**W3MoSe8 (Pmm2): adjusting biaxial strain in the (010) plane to reach a given mean nearest-neighbour distance**

The task in this entry is to find the biaxial strain in the (010) plane at which the mean nearest-neighbour distance of W3MoSe8 (Pmm2) comes to 2.521 Å, with a tolerance of 0.001 Å. I use GFN1-xTB in tblite. The available settings are limited to -1.5, -0.75, 0, +0.75 and +1.5 %. No other settings can be run.

A first calculation at 0 % yields 2.526 Å.

Because stretching a crystal usually moves its atoms apart, a value that is too high tells me which side to search. I choose -1.5 % and obtain 2.517 Å.

From the last two runs, a straight line points to about -0.83 %. At -0.75 %, the nearest available setting, the result is 2.521 Å.

With this value inside the tolerance, the search is complete after three runs.